The mean nearest-neighbour distance of NaLiNb2O6 (R3) as a function of the share of Nb replaced by Ta

Our aim is a mean nearest-neighbour distance of 1.945 Å for NaLiNb2O6 (R3), within 0.001 Å, by choosing the share of Nb replaced by Ta. We find the right setting through LDA calculations done with the unnamed code. Only the following settings can be computed: 0, 25, 50, 75 and 100 %.

Our starting point is 50 %. There the result is 1.958 Å. The result exceeds the target, and we do not yet know which way to go. So we try 0 %, where the value is 1.945 Å. The value at 0 %, 1.945 Å, lies within the tolerance, and we stop here after two runs.